Dependence of the band gap of CeO2 (fluorite) on biaxial strain in the (001) plane

To locate the biaxial strain in the (001) plane that brings the band gap of CeO2 (fluorite) to 1.899 eV (tolerance 0.010 eV), we carried out a series of PBEsol+D3 calculations with GPAW. Structural relaxation had been carried out beforehand using r2SCAN. Calculations are available only at the following settings: -2, -1, 0, +1 and +2 %.

At -1 %, the calculation gives 1.925 eV.

The result is too high. Because one run does not reveal the trend, a further calculation at -2 % was carried out, giving 1.945 eV.

From a linear estimate based on the last two runs, the target should be reached near +0.3 %. The run at 0 %, the nearest available setting, gives 1.900 eV.

With the target of 1.899 eV reproduced within the tolerance, the search is complete.